### Matching a desired minimum direct gap within a set of crystals that contain chlorine

Which of 12 crystals that contain chlorine reaches a minimum direct gap of 4.8 eV, within 0.2 eV? To answer this, I computed the minimum direct gap of one candidate at a time with WC in Elk 10.4.9. I took the crystal structures from earlier relaxations performed with PBEsol. The table below gives the known mean atomic mass of every candidate.

| candidate | mean atomic mass (u) |
|---|---|
| CsCl (rock salt) | 84.18 |
| Ba2NCl (R-3m) | 81.03 |
| Rb3BrCl2 (P-3m1) | 67.87 |
| K3BrCl2 (P-3m1) | 44.68 |
| NaInCl4 (R-3m) | 46.60 |
| Ba2SbCl (R-3m) | 107.97 |
| Cs2TiCl6 (Fm-3m) | 58.49 |
| K2AgCl3 (P-3m1) | 48.74 |
| KCl (rock salt) | 37.27 |
| Li3ClO (Pm-3m) | 14.45 |
| Sr2H2BrCl (P4mm) | 48.77 |
| Cs2AgSbCl6 (Fm-3m) | 70.81 |

Within crystals that contain chlorine, earlier calculations show that the minimum direct gap mostly moves against the mean atomic mass, such that a higher mean atomic mass means a smaller minimum direct gap. The search followed this trend.

The search opened with KCl, which yielded 5.2 eV.

That is too high. Moving to a higher mean atomic mass, I calculated K3BrCl2, whose mean atomic mass is 44.68 u, and found 4.6 eV.

The crystal thus meets the criterion, and the search was complete after two runs.